Crystals of space group P-3m1 that contain selenium: screening for a given maximum zone-centre phonon frequency without LO shift

Which of these 9 crystals of space group P-3m1 that contain selenium has a maximum zone-centre phonon frequency without LO shift of 249.65 cm⁻¹, within 9.00 cm⁻¹? I calculated the maximum zone-centre phonon frequency without LO shift with PBEsol in GPAW, one candidate at a time. The volume per atom of each candidate is already known from earlier calculations, and I list it in the table below.

| candidate | volume per atom (Å³) |
|---|---|
| MgPb2SeS2 | 23.7 |
| Sr3SeO2 | 20.6 |
| Ca3SeO2 | 17.0 |
| GeSn2Te2Se | 27.5 |
| RbAu3Se2 | 28.1 |
| Sn3Te2Se | 29.2 |
| PdPtSe2 | 18.2 |
| Pb3SeS2 | 26.5 |
| Pb6SeS5 | 26.0 |

Earlier results for crystals of space group P-3m1 that contain selenium show that those with a larger volume per atom mostly have a lower maximum zone-centre phonon frequency without LO shift. I used this to guide the choice.

For Ca3SeO2, the first one I calculated, the maximum zone-centre phonon frequency without LO shift is 439.89 cm⁻¹. Above the target, so I went to a larger volume per atom. Pb6SeS5 (26.0 Å³) gives 229.58 cm⁻¹. To bring the value up I chose MgPb2SeS2, with a smaller volume per atom (23.7 Å³). It gives 245.36 cm⁻¹. That matches the target of 249.65 cm⁻¹ within the tolerance, so this crystal is the one, found after three runs.